This search varies the thickness of a film with (11-20) faces for Nb2CO (P-6m2). The target is a mean nearest-neighbour distance of 2.165 Å, give or take 0.002 Å. The calculations use PBE in Quantum ESPRESSO 7.5. The runs are limited to 4.5, 6, 7.5 and 9 Å.

A run at 9 Å comes first. It gives 2.176 Å. The first run at an extreme setting gave a value that was too high. This leaves settings on one side only. We therefore try 7.5 Å. The result is 2.164 Å. The tolerance is met, so the search ends. It took two runs in total.